Calculations with AM05 in Quantum ESPRESSO are used to find the pressure at which the lattice parameter c of ScAlO3 (R3c) comes to 13.14 Å, within 0.01 Å. The choice of setting is confined to 0, 2, 4 and 6 GPa, as runs cannot be performed anywhere else.

A first run was made at 6 GPa, giving 12.99 Å.

The result so far is too low. Given that pressure usually shortens the lattice parameters, the appropriate next setting is 4 GPa, and the value obtained with it is 13.07 Å.

A straight line through the last two runs reaches the target at about 2.2 GPa. The nearest available setting, 2 GPa, was run next and gave 13.14 Å.

As the target is reached within the tolerance, the search is stopped. Three runs were made in all.